For GaInSeS (P-6m2), the biaxial strain in the (0001) plane is varied until the mean nearest-neighbour distance is within 0.002 Å of 2.490 Å. All runs use PBE+D3(BJ) in VASP. The permitted settings are -2, -1, 0, +1 and +2 %. No other values can be requested.

The first run, at 0 %, gives 2.510 Å. -1 % is chosen next. The value so far is too high, and stretching a crystal usually moves its atoms apart. The run with -1 % gives 2.500 Å. Fitting a straight line to the last two results puts the target near -2.0 %. The run at -2 %, the closest available setting, gives 2.491 Å. The result matches 2.490 Å within the tolerance. The search ends after three runs.